The aim is to find the share of K replaced by Na at which the density of K3AuO (Pm-3m) reaches 4.3 g/cm³, to within 0.1 g/cm³. This is answered with PBE calculations in SIESTA. Calculations can be run only at the following settings: 0, 16.7, 66.7, 83.3 and 100 %.

At 16.7 %, the starting point, the result is 3.8 g/cm³. Since the result falls short of the target and one run alone cannot indicate the direction, a second run at 0 % is made. This gives 3.7 g/cm³. Reversing direction after a step the wrong way, a run at 66.7 % gives 4.3 g/cm³. With this the target of 4.3 g/cm³ is met to within tolerance, and no further runs are needed.